**Search for a wanted band gap among crystals that contain fluorine**

Which of 9 crystals that contain fluorine has a band gap of 5.76 eV, within 0.30 eV? To answer this, the band gap is calculated with r2SCAN+D3(BJ) in GPAW 26.7.0 for one candidate after another. Structural relaxation was done in advance with PBE+D3(BJ), and these calculations start from the relaxed structures. The known mean atomic mass of all candidates is listed below.

```
candidate	mean atomic mass (u)
BrF3 (Cmc2_1)	34.2
H6CNF (R3m)	5.7
MgB2F8 (P-3m1)	18.0
LiAsNF (R3m)	28.7
SiPbN2F2 (Cmmm)	50.2
Au3F8 (P2_1/c)	67.5
Ca2CdSnF8 (P4mm)	38.6
AsH4F (Cmc2_1)	16.3
AgF2 (Pbca)	48.6
```

Among crystals that contain fluorine, a higher mean atomic mass has mostly gone together with a smaller band gap in earlier results, and the search uses this to choose the next candidate.

1. We start with LiAsNF, which gives 1.77 eV.
2. The result is below the target. We therefore move to a crystal with a lower mean atomic mass, namely H6CNF (5.7 u), which gives 6.67 eV.
3. A linear estimate from the last two results places the target near a mean atomic mass of 10.0 u. The closest remaining candidate is AsH4F (16.3 u), which gives 5.58 eV.

This meets the target: AsH4F gives 5.58 eV. In total, three runs were needed.